The search concerns ScAu2BiO4 (P-3m1): which biaxial strain in the (0001) plane gives a volume per atom of 15.71 Å³, within 0.03 Å³? It is carried out with PBEsol in Quantum ESPRESSO 7.5. Calculations are possible at -1.5, -0.75, 0, +0.75 and +1.5 % and at no other setting.

At 0 %, the first result is 15.57 Å³. So far the result is too low. It is known that stretching a crystal usually gives it more volume. The next setting was therefore +0.75 %, which gave 15.72 Å³. The target is reached within the tolerance, and the search is stopped. For exactly 15.71 Å³, interpolation gives about +0.700 %.